### Search for the biaxial strain in the (001) plane that gives SiGeSnN4 (Pm) a target band gap

The question is at which biaxial strain in the (001) plane the band gap of SiGeSnN4 (Pm) reaches 1.59 eV, within 0.01 eV. Calculations with PBE in SIESTA answer it. Calculations can be performed at -2, -1, 0, +1 and +2 % and at no other setting.

The first run is made at +2 %. It gives 1.38 eV. Step one took the extreme setting. The value came out too low. This leaves settings on a single side. +1 % is chosen next. The result is 1.49 eV. By a straight line through the last two points, the target lies near +0.1 %. 0 % is the nearest setting available. It yields 1.55 eV. A straight line through the last two runs reaches the target at about -0.7 %. The nearest available setting is -1 %. It gives 1.60 eV. This lies within the tolerance. The search ends after four runs.